Setting the thickness of a film with (110) faces to get the target band gap for CdO (zinc blende)

The question was what thickness of a film with (110) faces brings the band gap of CdO (zinc blende) to 0.60 eV, give or take 0.02 eV. I searched for the answer with RPBE+D3 in GPAW 26.7.0. The crystal structures I started from were relaxed with PBE. Runs are possible only at 5.5, 7.3, 9.1 and 10.9 Å.

The first calculation was at 7.3 Å. It came out at 0.72 eV. The value was above the target. Since a single run doesn't show the direction, I made a second one at 10.9 Å, which gave 0.53 eV. With 7.3 Å and 10.9 Å on either side of the target, the next run was at 9.1 Å. It gave 0.61 eV. This is close enough to 0.60 eV, and the search ended with that run.

Listed in the order I made them, these are all the runs mentioned above.

| thickness (Å) | band gap (eV) |
|---|---|
| 7.3 | 0.72 |
| 10.9 | 0.53 |
| 9.1 | 0.61 |